**Picking a crystal by band gap from among crystals that contain lead**

Let's find a crystal among 14 crystals that contain lead whose band gap is 2.503 eV, within 0.100 eV. We run GPAW 26.7.0 with LDA on one candidate at a time. The geometry of each crystal comes from an earlier relaxation with PBE.

For every candidate we already know the mean atomic mass, listed below.

| candidate | structure | mean atomic mass (u) |
|---|---|---|
| SrZr2PbO6 | Pmm2 | 57.33 |
| Zr2TiPb3O9 | Amm2 | 66.39 |
| Y2GaPb2As | Amm2 | 122.81 |
| Pb6Te3Se2S | C2 | 151.33 |
| SiPb3 | R3m | 162.42 |
| ZnPb3Se2S2 | I4/mmm | 113.63 |
| SnPbTeS | R3m | 121.39 |
| Sc2ZrPbO6 | Pmn2_1 | 48.43 |
| CsPbICl2 | Pmmm | 107.58 |
| MgHg3Pb2S6 | P4/mmm | 102.74 |
| SrTiSnPbO6 | F-43m | 55.74 |
| Zn2GePbO6 | R3 | 50.66 |
| SrPbF4 | R-3m | 61.80 |
| ZrTiPb2O6 | Pmm2 | 64.95 |

To choose the next candidate, we lean on earlier results for crystals that contain lead, which show that those with a higher mean atomic mass mostly have a smaller band gap. The first candidate is SiPb3, which gives 0.000 eV. This is below the target. The next crystal is CsPbICl2, whose mean atomic mass of 107.58 u is lower. It gives 2.437 eV. This is the crystal we were looking for, so the search ends here.